Aim: find the share of Zn replaced by Mg at which ZnSiN2 (R3m) has a volume per atom of 10.78 Å³, within 0.01 Å³. The runs use PBE+D3(BJ) in VASP 6.6.1. Only 0, 33.3, 66.7 and 100 % are on offer as run settings.

First run at 0 %: 10.51 Å³. Value too low on the first run, at the limit of the range. With only one side left to try, 66.7 % is the obvious next step. It returns 10.66 Å³. The last step went the right way but not far enough, so the next run is at 100 %, further on. It gives 10.78 Å³. This meets the target of 10.78 Å³ to within the tolerance, and the search ends.